# ZnSe (zinc blende): determination of the pressure required for a specified bulk modulus

The task is to find the pressure at which the bulk modulus of ZnSe (zinc blende) reaches 70 GPa, to within 1 GPa. Calculations with PBEsol in Quantum ESPRESSO 7.5 are used to answer it. Runs are limited to 0, 1, 2 and 4 GPa, and no intermediate settings are available.

The first run, at 2 GPa, gives 75 GPa. Too high, and the direction is not yet known, so a second point was taken at 0 GPa, giving 66 GPa. A straight line through the last two runs reaches the target at about 0.9 GPa. The nearest available setting is 1 GPa, which gives 70 GPa. That lies within tolerance, and no further runs are needed.